r2SCAN calculations in VASP locate the pressure that gives BaHfAl2O6 (P4/mmm) a density of 7.51 g/cm³, within 0.02 g/cm³. The available runs cover 0, 2.5, 5 and 7.5 GPa and no settings in between.

A first calculation at 5 GPa returns 7.63 g/cm³.
The current result is too high, and pressure raises the density. The search therefore tries 2.5 GPa next and obtains 7.54 g/cm³.
The last step goes the right way but not far enough, so the next run moves on to 0 GPa. It gives 7.45 g/cm³.
This search ends without a qualifying setting. The neighbouring settings 0 GPa and 2.5 GPa bracket the target of 7.51 g/cm³, and neither falls within the tolerance. The closest result belongs to 2.5 GPa, at 7.54 g/cm³. Linear interpolation between the two results gives about 1.7 GPa for the target.